Which pressure gives LiAlO2 (R-3m) a density of 3.58 g/cm³, within 0.01 g/cm³? Runs with PET-OMat-S in UPET 0.3.1 are carried out until this is settled. The setup permits calculations at 0, 3, 6 and 12 GPa, and no other values can be chosen.

A first calculation is made at 6 GPa. The result is 3.46 g/cm³.

The value obtained so far is too low. Since pressure raises the density, the next run uses 12 GPa, which gives 3.58 g/cm³. Since this is within the tolerance, the search is complete.